I tried to determine the strain along [100] under uniaxial stress at which B3AsP2 (I-4m2) reaches a transverse strain of -0.061 %, allowing a deviation of 0.010 %. All runs were done with PBEsol in VASP. My calculations are limited to the settings -1, -0.5, +0.5 and +1 %.

My first run, at +1 %, gave -0.130 %. Because a crystal that is stretched in one direction usually shrinks across it, and my value was too low, I tried -0.5 % next and obtained 0.064 %. I drew a straight line through my last two results, which crosses the target near +0.47 %. The nearest setting available was +0.5 %, giving -0.065 %. The result is within the tolerance, which ended the search after three runs.